### SiSe2 (Ibam): finding the biaxial strain in the (100) plane that gives a chosen volume per atom

For SiSe2 (Ibam), the aim is a volume per atom of 28.26 Å³ within 0.09 Å³. The biaxial strain in the (100) plane is varied, and each setting is calculated with r2SCAN+D3(BJ) in GPAW. We were able to run the calculations at -1.5, 0, +1.5 and +3 %, and at no other settings.

At 0 %, the starting point, the result is 27.72 Å³. Because stretching a crystal usually gives it more volume, a result that is too low tells us which side of the range to try next. We therefore choose +3 % and obtain 28.86 Å³. Drawing a straight line through the two most recent points gives roughly +1.4 % for the target. The closest setting we can use is +1.5 %, and it yields 28.29 Å³. This is within the tolerance, and the search ends with three runs in total.